The question here is at which biaxial strain in the (100) plane the in-plane stress of TiGeO4 (Cmmm) reaches 9.88 GPa, to within 1.00 GPa. We answer it with rigid-ion Morse calculations in LAMMPS. Any answer must be taken from the settings that can actually be run, which are -2, -1, +1 and +2 %.

We start at -2 %, which gives -11.88 GPa.

As more stretching needs more tensile stress, and the result so far is too low, +1 % is tried next. It yields 5.14 GPa.

On a straight line through the two most recent points, the target would be met at about +1.8 %. The closest available setting, +2 %, gives 9.81 GPa.

This meets the target of 9.88 GPa within the tolerance, so no further runs are needed.